At which share of Cl replaced by I does the band gap of Cr2Br3Cl3 (single layer) come to 1.93 eV, to within 0.03 eV? Calculations with r2SCAN in VASP are used to find out. Settings other than 0, 33.3, 66.7 and 100 % cannot be run.

The search starts at 66.7 %, with a result of 1.73 eV. The result falls short of the target. A second run at 33.3 %, needed to establish the direction, yields 1.95 eV.

This meets the target of 1.93 eV within the tolerance, and the search stops here. An interpolation between the runs places the exact value of 1.93 eV near 36.3 %.